# Screening crystals of space group P-6m2 by Debye temperature

There are 12 crystals of space group P-6m2 to choose from, and the goal is a Debye temperature of 353.9 K within 10.0 K. Candidates are calculated in turn with MACE-MPA-0 in MACE 0.3.16.

Here is the mean nearest-neighbour distance of each candidate, taken from earlier calculations:

```
candidate   mean nearest-neighbour distance (Å)
RhRu3                                    2.6566
Fe4Sb2TeSe                               2.5478
Ni4PtGe                                  2.4305
Ti2TaN3                                  2.1688
CoCu3                                    2.5337
Fe2CoPt                                  2.5442
Lu3YZr4Hf8                               3.1720
Ca4As2Se                                 2.8220
SrPdPt4                                  2.7870
In2Ni3Ag                                 2.6117
Nb2MoCN2                                 2.2079
CoNiRu2                                  2.5642
```

For crystals of space group P-6m2, earlier results link a larger mean nearest-neighbour distance to a lower Debye temperature in most cases. This is used to pick the next candidate.

Starting with Lu3YZr4Hf8, the calculated Debye temperature is 225.3 K. Too low. The next candidate is SrPdPt4, whose mean nearest-neighbour distance is smaller at 2.7870 Å, and it gives 254.7 K. To bring the value up, the next candidate has a smaller mean nearest-neighbour distance: In2Ni3Ag (2.6117 Å). The result is 286.6 K. A linear estimate from the last two points places the target near a mean nearest-neighbour distance of 2.2419 Å. The nearest candidate left is Nb2MoCN2 (2.2079 Å), which gives 543.1 K. A straight line through the last two results puts the target at a mean nearest-neighbour distance of about 2.5058 Å. Of the remaining candidates, CoCu3 comes closest with 2.5337 Å, and it gives 349.8 K. That result is within the tolerance of the target, so this is the crystal the search was after.